## Determination of the share of Sn replaced by Si at which Sn (I4_1/amd) attains a prescribed density of states near the Fermi level

For Sn (I4_1/amd), the share of Sn replaced by Si is sought at which the density of states near the Fermi level amounts to 0.48 states/eV per atom, with a tolerance of 0.01 states/eV per atom. Calculations with vdW-DF-cx in SIESTA serve to find it. The settings open to calculation are restricted to 0, 25, 62.5, 75 and 100 %.

A value of 0.39 states/eV per atom results from the first run, at 100 %. A value that is too low was obtained in the first run, which used the end point of the range of settings. The remaining settings all lie on one side of it, and 75 % is taken next. It gives 0.42 states/eV per atom. A linear estimate from the last two runs places the target at about 25 %. The run is therefore made at 25 %, the nearest available setting, and yields 0.48 states/eV per atom. The tolerance is thereby met, and no further runs are needed.